**Matching a target Grüneisen parameter within crystals with the rock-salt structure**

Among 10 crystals with the rock-salt structure we look for a crystal whose Grüneisen parameter is 2.102 to within 0.020. Each candidate is calculated separately with PBEsol, using VASP.

Values of formation energy, known from earlier calculations, are as follows for each candidate.

<table>
<tr><th>candidate</th><th>formation energy (eV/atom)</th></tr>
<tr><td>AlN</td><td>-1.4167</td></tr>
<tr><td>CsI</td><td>-1.6994</td></tr>
<tr><td>LuN</td><td>-2.0717</td></tr>
<tr><td>LiBr</td><td>-1.6750</td></tr>
<tr><td>TlCl</td><td>-0.9588</td></tr>
<tr><td>MgO</td><td>-2.8249</td></tr>
<tr><td>ZnO</td><td>-1.3788</td></tr>
<tr><td>InP</td><td>-0.0234</td></tr>
<tr><td>ScN</td><td>-2.0936</td></tr>
<tr><td>YP</td><td>-1.6781</td></tr>
</table>

Earlier results for crystals with the rock-salt structure show that those with a higher formation energy mostly have a larger Grüneisen parameter. This guides the choice of candidates.

1. The first candidate is LuN. Its Grüneisen parameter comes out as 1.697.
2. Since the value falls short of the target, we turn to a crystal with a higher formation energy, TlCl (-0.9588 eV/atom). Its result is 1.969.
3. The value is too low. Moving to a higher formation energy, we calculate InP, whose formation energy is -0.0234 eV/atom, and obtain 2.101.

Since this value is within the tolerance of the target, the crystal is the one sought, found after three runs.